At which biaxial strain in the (11-20) plane does the volume per atom of CoCu2Pt3 (P3m1) come to 13.58 Å³, within 0.03 Å³? We answer this with calculations using PET-OMat-S in UPET. The settings available for the runs were -4.5, -3, -1.5 and 0 %, and no others.

The first run, at 0 %, gives 13.84 Å³. The value so far is too high. Since stretching a crystal usually gives it more volume, the next setting should lie on the side that corrects this, so we try -3 %, which gives 13.41 Å³. A straight line through the last two runs reaches the target at about -1.8 %. The nearest available setting is -1.5 %, which gives 13.60 Å³. Since the result now agrees with the target within the tolerance, no further runs are needed.